The target was a longitudinal speed of sound of 3.20 km/s, within 0.09 km/s, among 12 crystals of space group I-42m. Each candidate was calculated separately with MACE-MPA-0 in MACE 0.3.16. The volume per atom of each candidate was known from earlier calculations and is listed in the table below.

| candidate | volume per atom (Å³) |
|---|---|
| NaMn2InTe4 | 35.70 |
| Cu2HgSiSe4 | 23.39 |
| AlGaAg2S4 | 21.86 |
| Mg2ScCuS4 | 22.32 |
| In2CdGeSb4 | 34.39 |
| V2FeCoNi6Pd6 | 13.05 |
| Ca2AlAgTe4 | 38.35 |
| Zn3CdO4 | 13.42 |
| Mn2GaAgTe4 | 32.16 |
| KLi2PS4 | 21.88 |
| ZnAg2SnS4 | 23.63 |
| Ba6AlGaO10 | 17.91 |

The choice of candidates followed earlier results for crystals of space group I-42m, in which a larger volume per atom mostly came with a lower longitudinal speed of sound.

1. First, ZnAg2SnS4 was calculated, giving 4.00 km/s.
2. A result that high called for a larger volume per atom. The next candidate, Mn2GaAgTe4, with a volume per atom of 32.16 Å³, gave 3.29 km/s.

The result matched the target of 3.20 km/s within the tolerance, so this crystal was the one sought.